The question was at which thickness of a film with (010) faces the mean nearest-neighbour distance of Nb4CN (P2_1/m) reached 2.1128 Å, within 0.0020 Å. We answered it with r2SCAN calculations in the unnamed plane-wave code. We could run the calculations at 4.7, 6.2, 7.8 and 9.3 Å and at no other settings.

We started at 7.8 Å. The result was 2.1022 Å.

That was too low. One run did not show which way to go, so we tried 9.3 Å. It gave 2.1140 Å. This lay within the tolerance of the target, so we stopped.